This memo covers a search through 8 crystals that contain samarium for a net spin moment per atom of 2.686 μB, with a tolerance of 0.070 μB. I run LDA calculations in VASP on one candidate at a time.

For each candidate, the mean nearest-neighbour distance is known from earlier calculations:

| candidate | mean nearest-neighbour distance (Å) |
|---|---|
| SmGa2Pd2 (I4/mmm) | 2.61 |
| Sm2YZn4Cd (R-3m) | 2.95 |
| SmTe (NiAs type) | 3.17 |
| SmTe (P6_3/mmc) | 3.10 |
| SmTe (rock salt) | 3.13 |
| SmAlGe (I4_1md) | 2.68 |
| NaSmS2 (R-3m) | 2.77 |
| SmBi (rock salt) | 3.18 |

For crystals that contain samarium, earlier results link a larger mean nearest-neighbour distance to a larger net spin moment per atom in most cases. That guided which candidate I took.

The first calculation, for Sm2YZn4Cd, gives a net spin moment per atom of 1.497 μB. The value lies below the target, which points to a larger mean nearest-neighbour distance. The next candidate is SmBi, with 3.18 Å, and it yields 2.715 μB. That is within tolerance of the target, so this is the crystal the search was for.